# Share of Si replaced by Ga and the lattice parameter a of MoSi (P2_13)

Calculations with PBE in VASP 6.6.1 were run to find the share of Si replaced by Ga that brings the lattice parameter a of MoSi (P2_13) to 4.898 Å, within 0.002 Å. For this search, the permitted settings are 0, 6.25, 12.5 and 25 % and no others.

The search begins at 25 %, which gives 4.918 Å. A value that is too high, from a first run at an extreme setting, leaves settings on one side only. Next in line was 6.25 %, which gave 4.888 Å. The last two runs, joined by a straight line, point to about 12.5 %. Taking the nearest setting, 12.5 %, gives 4.898 Å. That is close enough to 4.898 Å, so the search stops after three runs.